# Screening calcium-doped crystals for a prescribed change in volume per atom

We search 11 calcium-doped crystals for a change in volume per atom of 3.97 %, allowing a tolerance of 0.20 %. Each candidate is treated individually with the unnamed code at the r2SCAN+rVV10 level.

Previously calculated values of the distance to the site's neighbours are available for all candidates and are reported in the table that follows.

| candidate | crystal structure | defect | mean distance to neighbours (Å) |
|---|---|---|---|
| CdS | zinc blende | Ca-doped, cell of 32 atoms | 2.6762 |
| SrLu2O4 | Cmcm | Ca-doped, cell of 28 atoms | 2.4835 |
| Mg3Sc2Ru | P4/mmm | Ca-doped, cell of 54 atoms | 3.2547 |
| SrTiO3 | I4/mcm | Ca-doped, cell of 40 atoms | 2.1706 |
| YB4 | P4/mbm | Ca-doped, cell of 40 atoms | 2.8206 |
| YScGaN3 | P3m1 | Ca-doped, cell of 24 atoms | 2.3701 |
| SnS | Pnma | Ca-doped, cell of 32 atoms | 2.7955 |
| La2MgMnO6 | R-3 | Ca-doped, cell of 40 atoms | 2.1734 |
| LiLa2FeO6 | R-3 | Ca-doped, cell of 40 atoms | 2.6151 |
| LiO | P6_3/mmc | Ca-doped, cell of 72 atoms | 2.2394 |
| SrCl2 | fluorite | Ca-doped, cell of 48 atoms | 2.9318 |

Earlier results for calcium-doped crystals show that those with a larger distance to the site's neighbours mostly have a smaller change in volume per atom. This tendency guides the choice of candidates.

We begin with Ca-doped YB4, for which the change in volume per atom comes out as 0.27 %.

With the result too low, Ca-doped La2MgMnO6 is selected for its smaller distance to the site's neighbours (2.1734 Å). Its calculated value is 2.92 %.

The value lies below the target. The next candidate, Ca-doped SrTiO3, has a smaller distance to the site's neighbours of 2.1706 Å and gives 3.97 %.

This crystal is therefore the one sought, and the search ends after three runs.